# The mean nearest-neighbour distance of ZnO (P4_2/mnm) as a function of biaxial strain in the (001) plane

We search for the biaxial strain in the (001) plane that brings the mean nearest-neighbour distance of ZnO (P4_2/mnm) to 1.9442 Å within 0.0010 Å, using PBEsol in the unnamed code. Runs are available at 0, +1, +2 and +3 % and at no other setting.

At +1 %, the first calculation yields 1.9419 Å.

The value so far is too low. Since stretching a crystal usually moves its atoms apart, the search moves to +3 %, which gives 1.9531 Å.

The runs at +1 % and +3 % enclose the target. We choose +2 % in between and obtain 1.9473 Å.

The search ends without a suitable setting. The target of 1.9442 Å lies between the results for +1 % and +2 %, which are neighbours, but neither falls within the tolerance. The closest is +1 %, with 1.9419 Å, and a straight line between the two results reaches the target at about +1.4 %.